## Finding the biaxial strain in the (0001) plane that gives Ga2O3 (R-3c) a chosen minimum direct gap

At which biaxial strain in the (0001) plane does the minimum direct gap of Ga2O3 (R-3c) reach 4.01 eV, within 0.02 eV? Calculations with r2SCAN in the unnamed code answer this. Runs can only be done at -2.4, -1.2, 0, +1.2 and +2.4 %.

The first run, at 0 %, gives 3.81 eV. Too low so far. To learn the direction, a second run is made at +1.2 %, giving 3.54 eV. A straight line through the last two runs reaches the target at about -0.9 %. The nearest available setting is -1.2 %, which gives 3.97 eV. The target is still ahead in the same direction. The next run is at -2.4 %. It gives 4.07 eV. The target of 4.01 eV lies between the results for -2.4 % and -1.2 %, which are neighbouring settings. Neither result is within the tolerance. The closer one is -1.2 %, with 3.97 eV. A straight line between the two results reaches the target at about -1.7 %.